Exercise: setting the lattice parameter c of ZrHfCN (P4/mmm) by changing the pressure

We want to know at which pressure the lattice parameter c of ZrHfCN (P4/mmm) comes to 4.6169 Å, allowing 0.0020 Å either way. PET-MAD-S 1.6 calculations in UPET 0.3.1 will tell us. You can only run the calculation at the following settings: 0, 1.5, 3 and 4.5 GPa.

We start at 1.5 GPa and get 4.6060 Å. We move to 0 GPa, since the value so far is too low and pressure usually shortens the lattice parameters. This run gives 4.6166 Å. The result is within the tolerance, and the search is finished after two runs.